### Search among films with (100) faces that contain oxygen by electron affinity

Using GPAW and PBE, the electron affinity of 14 films with (100) faces that contain oxygen is calculated one candidate at a time until a value of 3.69 eV within 0.20 eV is found. Structural relaxation had been carried out separately, with PBEsol, prior to these calculations.

Listed below is the band gap of every candidate, as known from earlier calculations.

| candidate | crystal structure | film | band gap (eV) |
|---|---|---|---|
| SiO2(100) | P2_1 | 13.1 Å | 1.80 |
| HfO2(100) | P4_2/nmc | 10.7 Å | 3.73 |
| ZrTiO4(100) | I-4m2 | 9.7 Å | 2.31 |
| Zr4HfO10(100) | I4/m | 8.0 Å | 0.74 |
| ZnO(100) | P4_2/mnm | 8.3 Å | 1.15 |
| ZrO2(100) | P4_2/nmc | 9.0 Å | 3.04 |
| PbO2(100) | Pbcn | 5.1 Å | 0.52 |
| ZnSiO3(100) | C2/m | 11.8 Å | 1.56 |
| TiGeO4(100) | Pmn2_1 | 4.4 Å | 0.96 |
| GaInO3(100) | – | 13 Å, In at the surface | 1.91 |
| Hf3Se2O4(100) | – | 8 Å, Se at the surface | 0.87 |
| GeO2(100) | – | 11 Å, O at the surface | 1.95 |
| Hf3Ti2O10(100) | – | 9 Å, Ti at the surface | 1.58 |
| Mg2SnO4(100) | Pbam | 7.8 Å | 1.80 |

Among films with (100) faces that contain oxygen, a larger band gap has mostly gone with a smaller electron affinity in earlier results. The choice of candidate is guided by this.

The search starts with Hf3Se2O4(100), which gives 4.79 eV. As the last value lies above the target, Hf3Ti2O10(100), with a larger band gap of 1.58 eV, follows. It yields 4.26 eV. By linear estimate, the target corresponds to a band gap of about 2.34 eV. The next candidate is therefore ZrTiO4(100), whose band gap is 2.31 eV. It gives 4.14 eV. A larger band gap is sought because the last value is too high. The candidate ZrO2(100) (3.04 eV) is taken and gives 2.06 eV. The search is closed without a match. A band gap between 2.31 eV and 3.04 eV is called for by the results and the search rule, but none of the untried candidates lies in that interval. The nearest value was found for ZrTiO4(100) (4.14 eV).